To find which of 13 crystals of space group C2/m reaches a formation energy of -2.2912 eV/atom within 0.0600 eV/atom, the candidates are calculated one by one with MACE-MPA-0+D3(BJ) in MACE 0.3.16.

From earlier calculations, the mean nearest-neighbour distance is available for every candidate. These values appear in the table that follows.

```
candidate     mean nearest-neighbour distance (Å)
Bi2Sb2Te3Se3                                2.900
CuPH2O2                                     1.571
ScAl3Ga2N6                                  2.038
CaMg2Hg3O6                                  2.049
ScAlCu2O4                                   1.883
Y2Si2O7                                     1.751
Cs2SnSe3                                    2.865
LiAsBr4                                     2.659
P2TeO8                                      1.576
Zr3Se4S2                                    2.612
Cs2PbSe3                                    2.946
Cs2GeSe3                                    2.755
Mg2BrCl3                                    2.533
```

The choice of the next candidate draws on earlier results for crystals of space group C2/m: there, a larger mean nearest-neighbour distance mostly accompanies a higher formation energy.

For Mg2BrCl3, the first candidate, the formation energy comes out as -2.0167 eV/atom.

With the value too high, CaMg2Hg3O6 follows, having a smaller mean nearest-neighbour distance of 2.049 Å. It gives -1.7847 eV/atom.

The result for CaMg2Hg3O6 moved away from the target, against the rule of thumb, so mean nearest-neighbour distance is not all that counts. The search continues. To bring the value down, the next candidate is Y2Si2O7, whose mean nearest-neighbour distance is smaller at 1.751 Å. The result is -3.4593 eV/atom.

Drawing a straight line through the last two results places the target near a mean nearest-neighbour distance of 1.959 Å. The closest remaining candidate is ScAlCu2O4, with 1.883 Å, which yields -2.3204 eV/atom.

This crystal is therefore the one that was sought.